Finding the biaxial strain in its plane that gives CoC2S2N2 (single layer) a chosen film height

At which biaxial strain in its plane does the film height of CoC2S2N2 (single layer) reach 2.70 Å, within 0.01 Å? Calculations with LDA in VASP 6.6.1 answer this. Results can be obtained at 0, +1, +2 and +3 % only.

At 0 %, the first calculation gives 2.84 Å. The first run used a setting at one end of the range. Its value was too high. Only settings on one side remain. The next run uses +2 %. It gives 2.74 Å. Joined by a straight line, the last two runs reach the target at about +2.8 %. So the next run is at +3 %, the nearest setting available. It gives 2.70 Å. This meets the target of 2.70 Å. The search took three runs.